Here we search among crystals. There are 15 crystals that contain aluminium to choose from. We want a formation energy of -3.330 eV/atom (within 0.100 eV/atom). Each calculation uses SIESTA 5.4.2 with LDA and covers one candidate.

Each candidate's mean nearest-neighbour distance is known from earlier calculations. The table lists them.

| candidate | structure | mean nearest-neighbour distance (Å) |
|---|---|---|
| ScAl6GaN8 | P1 | 1.89 |
| Al3PtRhIr | P4mm | 2.58 |
| AlCo | CsCl type | 2.42 |
| AlTe | R-3m | 2.60 |
| Al2NiRu | P4/mmm | 2.51 |
| TiAl5 | P-3m1 | 2.78 |
| Al4As3P | R3m | 2.41 |
| AlCuW | Imma | 2.51 |
| Al2O3 | R3m | 1.85 |
| AlIn5Sb4As2 | Cm | 2.64 |
| TiAl | P-3m1 | 2.75 |
| InAlSb2 | R3m | 2.69 |
| CdAl2O4 | spinel | 1.95 |
| AlAu | CsCl type | 2.73 |
| Al2In3Sb3P2 | Imm2 | 2.59 |

In earlier results for crystals that contain aluminium, mean nearest-neighbour distance and formation energy mostly rise together. So we pick candidates by their mean nearest-neighbour distance.

The first candidate is AlTe. Its formation energy comes out at -0.336 eV/atom. Too high, so the next pick has a smaller mean nearest-neighbour distance. That is Al2O3, at 1.85 Å, and it comes out at -3.366 eV/atom. So this is the crystal that matches the target of -3.330 eV/atom. The search ends.